Problem: find the pressure for which the volume per atom of HfV2SiC4 (P3m1) equals 11.46 Å³ within a tolerance of 0.04 Å³. Calculations use PBEsol in GPAW 26.7.0. Consider only 0, 4, 8 and 16 GPa, since runs at any other setting are not possible here.

Start with 0 GPa. The result is 11.84 Å³. The current result is too high. It is known that pressure lowers the volume per atom. The search therefore moves to 4 GPa, which gives 11.59 Å³. The value moved toward the target but did not reach it, so we continue to 8 GPa. The result is 11.37 Å³. The target 11.46 Å³ is bracketed by the adjacent settings 4 GPa and 8 GPa, but no setting gives a result within the tolerance. Of the two, 8 GPa is closer, at 11.37 Å³. A linear estimate places the target at about 6.4 GPa.